In this section, 11 crystals of four elements were searched for one with a transverse speed of sound of 4.53 km/s to within 0.05 km/s. The runs were made one after another with PET-OMat-S in UPET 0.3.1. The mean nearest-neighbour distance of each candidate was known from earlier calculations and is listed in the following table.

| candidate | mean nearest-neighbour distance (Å) |
|---|---|
| LiMg4B3N6 (Im-3m) | 1.6744 |
| InCuAgPt (Pmmm) | 2.8074 |
| Al2GaSbAs2 (P3m1) | 2.5175 |
| AlIn6Sb2As5 (Cm) | 2.6548 |
| TiCo4Ir2W (Amm2) | 2.5611 |
| Ta4NbCrC4 (C2/m) | 2.1553 |
| AlGa2AsN2 (Pm) | 2.0162 |
| HfTiMoN3 (P3m1) | 2.1682 |
| Hf2NbCN2 (P3m1) | 2.2329 |
| AlInFe4B4 (Cmmm) | 2.0339 |
| Al5GaAs4P2 (Cm) | 2.4181 |

The selection was guided by earlier results for crystals of four elements, in which the transverse speed of sound was mostly lower where the mean nearest-neighbour distance was larger.

1. The first candidate was TiCo4Ir2W, whose transverse speed of sound came out at 3.09 km/s.
2. Since the result was too low, the search moved to AlGa2AsN2, a crystal with a smaller mean nearest-neighbour distance of 2.0162 Å. Its value was 3.15 km/s.
3. The value lay below the target. The next candidate therefore had a smaller mean nearest-neighbour distance: LiMg4B3N6, with 1.6744 Å, which gave 4.54 km/s.

The crystal examined last was accordingly the one being looked for.